Which of 10 crystals of two elements reaches a volume per atom of 30.21 Å³, within 0.70 Å³, is settled by calculation. With PET-OMat-S+D3(BJ) in UPET 0.3.1, the candidates are treated one at a time.

For every candidate the mean atomic mass is already known, and the table below lists it.

| candidate | mean atomic mass (u) |
|---|---|
| Li2S (antifluorite) | 15.31 |
| BiI3 (P-3) | 147.42 |
| CBr4 (C2/c) | 66.33 |
| GaF3 (R-3c) | 31.68 |
| SnSe2 (rutile) | 92.22 |
| Ga2O3 (C2/m) | 37.49 |
| V2O5 (Pmmn) | 25.98 |
| BeCl2 (Ibam) | 26.64 |
| ZrO2 (C2/m) | 41.07 |
| CdP2 (Pna2_1) | 58.12 |

For crystals of two elements, previous results indicate that the mean atomic mass and the volume per atom tend to rise together, those with a higher mean atomic mass mostly having a larger volume per atom. We use this to pick candidates. We begin with Li2S and obtain 14.32 Å³. The value falls short, so we pick CBr4, whose mean atomic mass is higher at 66.33 u. It yields 29.96 Å³. This crystal is therefore the one we were looking for.